Using VASP and PBEsol, we search for the strain along [0001] under uniaxial stress at which ZnBeS2 (R3m) reaches a maximum zone-centre phonon frequency without LO shift of 560 cm⁻¹ within 1 cm⁻¹. Calculations are available only at the following settings: 0, +0.5, +1 and +1.5 %.

We begin at 0 % and obtain 574 cm⁻¹. Our first choice was an extreme setting, and it produced a value that is too high. Only one side of the range is left to search. Running +0.5 % gives 569 cm⁻¹.

Next, a straight line through the two latest points suggests about +1.40 %. The nearest available choice, +1.5 %, yields 560 cm⁻¹. With this result inside the tolerance, the search ends after three runs.